## Finding the shear strain between [001] and [110] that gives CoSi2 (fluorite) a chosen Fermi velocity

The aim here is to find the shear strain between [001] and [110] at which the Fermi velocity of CoSi2 (fluorite) reaches 7.175 ×10⁵ m/s, to within 0.020 ×10⁵ m/s. This was done with calculations using PBEsol in FLEUR MaX-R8.1. Prior to the calculations reported here, each structure was relaxed with PBE. It should be said that runs could only be carried out at 0, +1.5, +3 and +4.5 %, and no intermediate settings were considered.

The search began with a run at 0 %, giving 7.383 ×10⁵ m/s. The first run used the setting at one end of the available range, and the value it gave was too high. This meant that only the settings on one side of it were left to try, so the next run used +1.5 %, which gave 7.300 ×10⁵ m/s. The change was in the right direction but too small, so a run was made further along at +3 %, giving 7.212 ×10⁵ m/s. This is closer but still short of the target, so I moved further in the same direction to +4.5 %, which gives 7.121 ×10⁵ m/s. The search found no setting within the tolerance. The results for +3 % and +4.5 %, which are neighbours, lie on either side of the target of 7.175 ×10⁵ m/s. Of these, +3 % is closer, with 7.212 ×10⁵ m/s. By linear interpolation, the target would be reached at about +3.6 %.

The table below lists all of the runs described above, in the order in which they were carried out.

| strain (%) | mean Fermi velocity (×10⁵ m/s) |
|---|---|
| 0 | 7.383 |
| 1.5 | 7.300 |
| 3 | 7.212 |
| 4.5 | 7.121 |